This brief records a search for the biaxial strain in the (11-20) plane that brings the volume per atom of NbAu2 (P6/mmm) to 16.770 Å³, to within 0.050 Å³, using r2SCAN as implemented in GPAW. Only the settings -4.5, -3, -1.5 and 0 % are accessible to the calculations.

Starting at 0 %, the value obtained is 17.429 Å³. At this stage the result is too high. It is known that stretching a crystal usually gives it more volume. The search therefore moves to −1.5 %, where the value is 17.119 Å³. The straight line through the previous two results meets the target at about −3.2 %. Taking the nearest available setting, −3 %, the value obtained is 16.797 Å³. This meets the target within the tolerance. The search concludes after three runs.